The target is an ionisation energy of 4.8 eV, within 0.1 eV, and the candidates are 10 films that contain silicon. Calculations with PBE+D3(BJ) in CP2K 2026.2 are run for one of them at a time. The structures used here were not relaxed with the same method. They had been relaxed earlier with PBEsol.

Earlier calculations give the band gap of each candidate, as listed below.

```
candidate      crystal structure             film  band gap (eV)
SiO2(0001)                P3_221            9.1 Å           3.71
SnSiO4(100)                  I-4            7.9 Å           3.07
Si2GeN4(010)              P2_1/m            4.4 Å           0.67
In2Si2O7(110)               C2/m           15.6 Å           2.29
SiC3(11-20)                  R3m            4.2 Å           0.46
SiGe3Sn2(010)                 Cm  4.2 Å, H-capped           1.86
Si2GeC(100)               Pmn2_1            6.6 Å           0.53
SiC(10-10)                P6_3mc  5.3 Å, H-capped           3.29
Si3N4(0001)               P6_3/m            7.3 Å           1.95
SiGeO4(001)               P2_1/c            4.7 Å           4.25
```

In earlier results for films that contain silicon, the band gap and the ionisation energy mostly rise together: a larger band gap tends to come with a higher ionisation energy. This informs which candidate we take.

Our first choice is SiO2(0001). The result is 8.4 eV. That is too high, so we turn to a crystal with a smaller band gap: Si2GeN4(010), whose band gap is 0.67 eV. It gives 6.0 eV. Since the value is too high, we pick a candidate with a smaller band gap. That is SiC3(11-20), at 0.46 eV, which yields 4.5 eV. The result falls short of the target. Next comes Si2GeC(100), with a larger band gap of 0.53 eV, and it gives 4.8 eV. With this crystal the target of 4.8 eV is met, and the search ends after four runs.